The question is at which pressure the volume per atom of ScAgC2 (P4/nmm) reaches 12.785 Å³, within 0.030 Å³. We answer it with PBE calculations in Quantum ESPRESSO. Keep in mind that calculations are possible at 0, 2, 4 and 6 GPa and at no other settings.

The first run, at 0 GPa, gives 12.997 Å³. Known from physics: pressure lowers the volume per atom. With the current value too high, the search moves to 2 GPa and obtains 12.789 Å³. The result is within the tolerance, which completes the search. In total we made two runs.